### Which biaxial strain in the (001) plane gives In3AsN2 (Imm2) the wanted volume per atom

To find the biaxial strain in the (001) plane at which In3AsN2 (Imm2) has a volume per atom of 19.030 Å³ (within 0.020 Å³), I ran PBEsol calculations in VASP. The set of possible settings is fixed: -2, -1, 0, +1 and +2 %.

Starting at -2 %, the result is 18.654 Å³. So far the value is too low. The next setting follows from the fact that stretching a crystal usually gives it more volume, which points to 0 %. Its result is 18.923 Å³. A straight line through the last two runs reaches the target at about +0.8 %. The nearest available setting is +1 %, which gives 19.041 Å³. This is close enough to 19.030 Å³, and the search ends after three runs.